# Search over pressure for a wanted lattice parameter a of Zn6WO8 (Fm-3m)

Calculations with LDA in the unnamed plane-wave code were used to find the pressure at which Zn6WO8 (Fm-3m) has a lattice parameter a of 8.445 Å, within 0.007 Å. Calculations are restricted to the settings 0, 2, 4, 6 and 8 GPa, and no others can be run.

A first run was made at 4 GPa and gave 8.475 Å.

Because the result so far was too high and pressure usually shortens the lattice parameters, 6 GPa was chosen next. It gave 8.440 Å. This lies within the tolerance, and the search was stopped after two runs.